For HfSi2GeO8 (Pmmm), we seek the pressure that brings the lattice parameter b to 6.264 Å, allowing a deviation of 0.008 Å. The values come from MACE calculations with MACE-MPA-0+D3(BJ). Calculations are available at 0, 5, 10 and 20 GPa and at no other settings.

We begin at 0 GPa, where the calculation yields 6.313 Å.

So far the result is too high. It is known that pressure usually shortens the lattice parameters, and this points the search toward 5 GPa. The value there is 6.265 Å.

Here the result agrees with the target of 6.264 Å to within the tolerance, and the search closes after two runs.